# Finding the biaxial strain in the (001) plane that gives BaSe (rock salt) its desired in-plane stress

At which biaxial strain in the (001) plane does the in-plane stress of BaSe (rock salt) reach -1.20 GPa, within 0.20 GPa? Calculations with PET-MAD-S 1.6+D3(BJ) in UPET are used to answer this question. Within this study, a crystal can be computed at -1.5, -0.75, +0.75 and +1.5 % only.

A first calculation at +1.5 % yields 1.43 GPa. It is well established that more stretching needs more tensile stress. As the current result was too high, the setting -0.75 % was the sensible next choice, and it returned -0.81 GPa. The last step went the right way but not far enough, so the next run is at -1.5 %, further on. It gives -1.72 GPa. No setting met the target. The results at -1.5 % and -0.75 %, which are neighbouring settings, bracket -1.20 GPa, yet neither lies within the tolerance. The closer of the two is -0.75 %, at -0.81 GPa, and a straight-line interpolation between them reaches the target near -1.07 %.